I look for an effective hole mass of 0.40 mₑ, within 0.03 mₑ, among 11 crystals of four elements. The calculations are done with optB88-vdW in CP2K 2026.2, one crystal at a time. These values rest on structures that had already been relaxed, using PBE rather than the present method. I start from the band gap of the candidates, which is known from earlier calculations:

```
candidate    structure  band gap (eV)
ScGaBN3           P3m1           2.34
Zn4Cd4SeS7        P3m1           1.03
ZrHfTi2O8           Pm           2.07
Al2Ga2PN3         Fmm2           1.16
Mg3ZnSi4N8          P1           3.67
Al2GaB2N5          R3m           3.06
Ba2TiSnO6       P4/mmm           1.99
Al3Ga3As5N        Pmm2           0.48
Al2Ga2P3N         Fmm2           1.18
Al4In3As2P5         Cm           1.07
LuAlHgC2         P-4m2           0.37
```

Among crystals of four elements, a larger band gap has mostly gone with a larger effective hole mass in earlier results, so I let that steer the search.

1. To begin, I calculate Ba2TiSnO6 and obtain an effective hole mass of 1.13 mₑ.
2. Since the value lies above the target, I choose a crystal with a smaller band gap. This is Al3Ga3As5N (0.48 eV), which gives 0.14 mₑ.
3. Drawing a straight line through the two latest points, I expect the target at a band gap of about 0.88 eV. I take Zn4Cd4SeS7, at 1.03 eV, the nearest one left, and obtain 0.40 mₑ.

Zn4Cd4SeS7 meets the target of 0.40 mₑ with 0.40 mₑ, after three runs.